**Screening potassium-doped crystals for a target substitution energy**

There are 10 potassium-doped crystals to choose from. The aim is a substitution energy of 4.051 eV, within 0.200 eV. Candidates are calculated one after the other with PBE in VASP.

The distance to the site's neighbours of every candidate is known from earlier calculations. It is shown below.

| candidate | crystal structure | defect | mean distance to neighbours (Å) |
|---|---|---|---|
| Rb4Au7Sn2 | R-3m | K-doped, cell of 26 atoms | 3.9190 |
| NaTiCu3Se4 | P-43m | K-doped, cell of 36 atoms | 2.9075 |
| CsOs2O6 | Fd-3m | K-doped, cell of 36 atoms | 3.1398 |
| BaPbSeS | R3m | K-doped, cell of 28 atoms | 3.3006 |
| Rb | bcc | K-doped, cell of 32 atoms | 4.8463 |
| RbScCdN2 | P-4m2 | K-doped, cell of 30 atoms | 3.1484 |
| RbBi2 | cubic Laves | K-doped, cell of 24 atoms | 4.0428 |
| SrTiO3 | cubic perovskite | K-doped, cell of 35 atoms | 2.8403 |
| SrAl2Si2 | P-3m1 | K-doped, cell of 30 atoms | 3.2460 |
| CsHF2 | I4/mcm | K-doped, cell of 32 atoms | 2.9442 |

Among potassium-doped crystals, a larger distance to the site's neighbours mostly goes with a lower substitution energy. Earlier results show this. We use it to choose the next candidate.

The first candidate is K-doped Rb4Au7Sn2. Its substitution energy comes out at 0.041 eV. The value lies below the target. So the next candidate should have a smaller distance to the site's neighbours. We take K-doped NaTiCu3Se4, whose distance to the site's neighbours is 2.9075 Å. The result is 0.318 eV. Since the result is too low, the next candidate has a smaller distance to the site's neighbours. It is K-doped SrTiO3, whose distance to the site's neighbours is 2.8403 Å. The calculation gives 4.256 eV. The search ends here without a match. The results so far, together with the rule that guided the search, place the wanted distance to the site's neighbours between 2.8403 Å and 2.9075 Å. None of the untried candidates has a distance to the site's neighbours in that range. The closest result was that of K-doped SrTiO3, at 4.256 eV.